Goal: the biaxial strain in the (001) plane where Ti2Nb3VN6 (Cm)'s mean nearest-neighbour distance comes to 2.090 Å, within 0.001 Å. Calculations are done with PET-OMat-S in UPET. We can run the calculation at -3, -2, -1 and 0 % only.

The calculation at -3 % comes first. It gives 2.080 Å. The value so far is too low. We know that stretching a crystal usually moves its atoms apart. So the next setting is -1 %. It gives 2.090 Å. This is within the tolerance. The search ends.